Runs with MACE-MPA-0 in MACE are used to find the biaxial strain in the (001) plane that brings the mean nearest-neighbour distance of SrRuO3 (I4/mcm) to 2.108 Å, within 0.001 Å. The choice is limited to -3, -2, -1 and 0 %, since runs are possible only there.

The search starts at 0 %, which gives 2.122 Å.

The value so far is too high. Since stretching a crystal usually moves its atoms apart, the next setting is -1 %, which gives 2.117 Å.

Through the last two results, a straight line meets the target at about -2.8 %, so the next run is at -3 %. It gives 2.108 Å.

The result is within the tolerance, and no further run is needed.